Using MACE-MPA-0 in MACE, we calculate the maximum zone-centre phonon frequency without LO shift of one candidate after another from 9 crystals with the hcp structure until one comes within 6.0 cm⁻¹ of 222.5 cm⁻¹. Earlier calculations give the mean nearest-neighbour distance for every candidate, as set out in the following table.

| candidate | mean nearest-neighbour distance (Å) |
|---|---|
| Os | 2.6859 |
| Y | 3.5301 |
| Fe | 2.4089 |
| Yb | 3.8367 |
| Lu | 3.4162 |
| W | 2.7589 |
| Nb | 2.8607 |
| V | 2.5887 |
| Au | 2.9369 |

Within crystals with the hcp structure, earlier calculations suggest that a larger mean nearest-neighbour distance usually comes with a lower maximum zone-centre phonon frequency without LO shift. That tendency guides which candidate is tried next.

For the first candidate, Au, the maximum zone-centre phonon frequency without LO shift comes out at 129.0 cm⁻¹. The result is below the target. We therefore move to a smaller mean nearest-neighbour distance and take V (2.5887 Å), which gives 280.6 cm⁻¹. Assuming a straight line through the last two results gives an estimated mean nearest-neighbour distance of 2.7221 Å. Of the candidates still open, Os, with 2.6859 Å, is closest. It gives 170.7 cm⁻¹. The search ends here without a match. Judging by the results so far and the rule that guided the search, the crystal sought should have a mean nearest-neighbour distance between 2.5887 Å and 2.6859 Å, yet none of the candidates still untried falls in that range. The closest result was that of Os, at 170.7 cm⁻¹.